### Matching a target transverse speed of sound within a set of crystals that contain titanium

We search 9 crystals that contain titanium for one with a transverse speed of sound of 3.35 km/s within 0.10 km/s, calculating transverse speed of sound with r2SCAN in the unnamed plane-wave code for one candidate at a time. From earlier calculations, the candidates have the following volumes per atom:

| candidate | structure | volume per atom (Å³) |
|---|---|---|
| TiTaW2 | P4/mmm | 16.4 |
| TiPdSi | half-Heusler | 16.6 |
| TiAgPt2 | P-6m2 | 15.9 |
| TiVC2 | P4/mmm | 9.5 |
| ZrTiC2 | I4_1/amd | 11.7 |
| Hf2TiC2N | P3m1 | 11.5 |
| Sr2Ti2O5 | P4/mmm | 13.0 |
| TiNbB | P3m1 | 14.5 |
| TiMoGe2 | P4mm | 15.5 |

Candidates are ordered using a trend found earlier for crystals that contain titanium, in which a larger volume per atom mostly goes with a lower transverse speed of sound.

Initial candidate: TiPdSi, with 3.24 km/s. The result is too low. Next is a crystal with a smaller volume per atom: TiTaW2, with 16.4 Å³. It gives 2.08 km/s. The result for TiTaW2 moved away from the target, contrary to the rule of thumb, indicating that volume per atom is not the only factor. As the value falls short of the target, the next candidate should have a smaller volume per atom. This is TiNbB, at 14.5 Å³, which gives 3.47 km/s. A straight line through the last two results places the target at a volume per atom of about 14.7 Å³. The closest remaining candidate is TiMoGe2 (15.5 Å³), which gives 3.38 km/s. This crystal is therefore identified as the one sought, and no further candidates are examined.